The task is to locate the strain along [100] under uniaxial stress at which Si2GeSnO8 (Cmm2) reaches a density of 5.430 g/cm³, with a tolerance of 0.010 g/cm³. Calculations were done with MACE-MPA-0+D3(BJ) in MACE. Runs are available only at 0, +1.2, +2.4 and +3.6 %.

A first calculation at 0 % returns 5.550 g/cm³. At this stage the value is too high. Given that stretching a crystal usually lowers its density, +1.2 % is the setting to try. It returns 5.501 g/cm³. A straight line through the last two runs reaches the target at about +2.9 %. The nearest available setting is +2.4 %, which gives 5.451 g/cm³. Since the last step moved toward the target without reaching it, the next run is at +3.6 %. Result: 5.400 g/cm³. Result of the search: no setting found. The target, 5.430 g/cm³, falls between the values for the neighbouring settings +2.4 % and +3.6 %, and neither is close enough. +2.4 % is nearer, at 5.451 g/cm³. Interpolating linearly, the target would be reached at about +2.9 %.